The task: find the biaxial strain in the (0001) plane at which NaBiS2 (R-3m) has a band gap of 1.91 eV, within 0.01 eV. We calculate with r2SCAN+D3(BJ) in GPAW. Here the calculation accepts only a few settings, namely -1.6, -0.8, 0, +0.8 and +1.6 %.

A first calculation at 0 % gives 1.81 eV. We fall short of the target, but one point does not tell us which way to move. A second run at +1.6 % gives 1.67 eV. We fit a straight line to the last two runs and read off about -1.14 %. The run at -0.8 %, nearest to that, gives 1.86 eV. The last two runs, joined by a straight line, put the target at about -1.43 %. We take -1.6 % as the nearest setting and find 1.91 eV. This result meets the target within the tolerance, and the search ends.